Target: a Fermi velocity of 3.5 ×10⁵ m/s for YZn (CsCl type), within 0.1 ×10⁵ m/s. I vary the pressure and calculate with r2SCAN, using GPAW. My choice is limited to 0, 2, 4 and 6 GPa.

At 0 GPa the result is 3.9 ×10⁵ m/s. I started at one end of the available settings and the value was too high. Every remaining setting lies on one side. With 2 GPa the value is 3.8 ×10⁵ m/s. Right direction, but not far enough. I go on to 6 GPa. It gives 3.5 ×10⁵ m/s. That meets the target of 3.5 ×10⁵ m/s, and I end the search.